Adjustment of the biaxial strain in the (0001) plane to reach a chosen strain normal to the plane for Ga2In3Sb5 (R3m)

At what biaxial strain in the (0001) plane does the strain normal to the plane of Ga2In3Sb5 (R3m) reach 0.9 %, to within 0.1 %? This is answered with a series of PBEsol calculations in VASP 6.6.1. The permitted settings are fixed at -1.5, -0.75, +0.75 and +1.5 %, and no other values can be requested.

At +1.5 %, the initial run yields −0.9 %. Because a crystal that is stretched in a plane usually gets thinner across it and the current value is too low, the workflow selects +0.75 % as the next setting. It returns −0.4 %. The last two runs, joined by a straight line, point to about −1.20 %. Running at the nearest available setting, −1.5 %, gives 0.9 %. With this value inside the tolerance, the workflow finishes.

For reference, the runs are tabulated below in the sequence in which they were made.

| strain (%) | normal strain (%) |
|---|---|
| 1.5 | −0.9 |
| 0.75 | −0.4 |
| −1.5 | 0.9 |